### Finding the biaxial strain in the (0001) plane that gives CoRu5 (P-3m1) a chosen maximum atomic spin moment

At which biaxial strain in the (0001) plane does the maximum atomic spin moment of CoRu5 (P-3m1) reach 1.25 μB, within 0.01 μB? This section answers the question with PBE calculations in VASP 6.6.1. The set of allowed settings is limited to -3, -1.5, 0, +1.5 and +3 %.

The search begins with a run at 0 %, which gives 1.21 μB. That is too low. To find out which way to move, a second run at +3 % is needed. It gives 1.27 μB. A linear estimate from the last two runs puts the target near +2.0 %. The nearest setting we can use is +1.5 %. It gives 1.24 μB. With this result close enough to 1.25 μB, the search ends after three runs.